This section looks for one among 14 films that contain zinc with an ionisation energy of 6.300 eV, within 0.070 eV. Candidates are calculated one at a time with HSE06@PBE in GPAW. Before these calculations, the structures were relaxed with r2SCAN. The following table collects known values. It lists the band gap of each candidate, as found in earlier calculations.

| candidate | crystal structure | film | band gap (eV) |
|---|---|---|---|
| ZnSnO3(0001) | R-3 | 9.4 Å | 3.860 |
| ZnCdSeS(010) | Pmc2_1 | 7.0 Å | 2.656 |
| CdZnS2(11-20) | P3m1 | 7.9 Å | 3.139 |
| MgZn2Te3(100) | Imm2 | 8.7 Å | 2.869 |
| ZnCdTe2(11-20) | P3m1 | 8.8 Å | 2.495 |
| ZnCdSe2(11-20) | R3m | 6.2 Å | 2.503 |
| ZnS(10-10) | wurtzite | 9.8 Å | 3.464 |
| Zn2CdSeS2(11-20) | P3m1 | 3.9 Å | 3.452 |
| ZnSnAsP(010) | Cc | 12.2 Å | 1.147 |
| SrZn2N2(11-20) | P-3m1 | 3.6 Å | 1.387 |
| MgZnSeS(11-20) | R3m | 8.0 Å | 3.538 |
| ZnSe(110) | zinc blende | 6.0 Å | 2.921 |
| Zn5HgTe6(010) | Cm | 6.5 Å | 2.220 |
| ZnGa2S4(101) | I-42m | 4.7 Å | 3.345 |

Among films that contain zinc, the band gap and the ionisation energy mostly rise together. So a larger band gap points to a higher ionisation energy. This guides the next choice. ZnSnAsP(010) is the first candidate. Its ionisation energy is 5.375 eV. Since this is too low, Zn5HgTe6(010) is chosen next. Its band gap, 2.220 eV, is larger. It gives 5.621 eV. The value is too low. So the search moves to a larger band gap. The next candidate is MgZn2Te3(100) (2.869 eV), which gives 5.895 eV. A straight line through the last two results puts the target at a band gap of about 3.828 eV. Of the candidates left, ZnSnO3(0001) comes nearest, at 3.860 eV. It gives 8.188 eV. A linear estimate from the last two results places the target near a band gap of 3.044 eV. The closest remaining candidate is CdZnS2(11-20) (3.139 eV). It gives 6.858 eV. On a straight line through the last two points, the target lies at a band gap of about 2.837 eV. ZnSe(110), with 2.921 eV, is nearest among those left. Its result is 6.364 eV. The value is close enough to 6.300 eV. This crystal is therefore the answer.